The task is to find, among 13 crystals that contain aluminium, one with a mean nearest-neighbour distance of 2.498 Å ± 0.030 Å. Candidates are calculated one by one with PBE in SIESTA.

The mean atomic mass of each candidate is already known:

| candidate | structure | mean atomic mass (u) |
|---|---|---|
| Al3AsP2 | P3m1 | 36.30 |
| Sc2AlInO6 | Cm | 32.77 |
| MgAl2S4 | spinel | 29.50 |
| AlP | wurtzite | 28.98 |
| Zn2Al3InO8 | R-3m | 32.47 |
| Cs2AlInBrCl5 | I4mm | 66.48 |
| AlBP2 | P3m1 | 24.93 |
| Mn6AlSi | Pm-3 | 48.09 |
| GaAlAs2 | P-4m2 | 61.64 |
| AlCu | P4/mmm | 45.26 |
| Sr2AlBiO6 | P4/mmm | 50.72 |
| V3Al | Pm-3n | 44.95 |
| LiAlAg2 | Heusler | 62.42 |

Among crystals that contain aluminium, those with a higher mean atomic mass mostly have a larger mean nearest-neighbour distance. Earlier results show this. The search uses it.

The search starts with AlBP2, whose mean nearest-neighbour distance is 2.105 Å. This is below the target. A candidate with a higher mean atomic mass is needed, and AlCu (45.26 u) is chosen. It gives 2.634 Å. A straight line through the last two results puts the target at a mean atomic mass of about 40.03 u. Of the candidates left, Al3AsP2 is closest, at 36.30 u. It gives 2.407 Å. The result is below the target, so a crystal with a higher mean atomic mass comes next. This is V3Al, with 44.95 u. Its result is 2.481 Å. Its value meets the target of 2.498 Å. This is the crystal that was looked for.